Finding the pressure that gives Si2Ge3Sn2C (R3m) the wanted lattice parameter a

We want the pressure at which Si2Ge3Sn2C (R3m) has a lattice parameter a of 3.9251 Å, within 0.0030 Å. The calculations for this are done with PBEsol in SIESTA 5.4.2. We can only run the calculations at the following settings: 0, 1, 2 and 3 GPa. Values in between are not available.

For a start, we try 0 GPa, which gives 3.9449 Å. Our result is too high, so we need to move the setting. We know that pressure usually shortens the lattice parameters. That points us to 2 GPa, which gives 3.9005 Å. Following a straight line through the last two runs, the target should be at about 0.9 GPa. So we try 1 GPa, the nearest available setting, and get 3.9237 Å. Good, that lies within the tolerance of the target value. The search ends here.